The question here is which of 11 sheets that contain iodine has a minimum direct gap of 2.77 eV, to within 0.10 eV. I calculated the minimum direct gap of the candidates one after another with r2SCAN, using VASP. The mean nearest-neighbour distance of every candidate is known from earlier calculations and is given in the following table.

```
candidate	mean nearest-neighbour distance (Å)
CuI	2.582
SnIBr	3.068
GeI2	3.015
ZrI2	2.943
PbI2	3.256
In2IBr	3.049
KI	3.501
Ag2IBr	2.783
AuI	2.620
ThTe2I2	3.007
CaI2	3.152
```

The choice of candidates was guided by earlier results for sheets that contain iodine, in which a larger mean nearest-neighbour distance was mostly accompanied by a larger minimum direct gap.

My first calculation was for CuI, giving 2.62 eV.

This is too low, so I turned to a crystal with a larger mean nearest-neighbour distance: AuI, whose mean nearest-neighbour distance is 2.620 Å. It gave 2.67 eV.

This agrees with 2.77 eV within the tolerance, so no further candidates needed to be examined.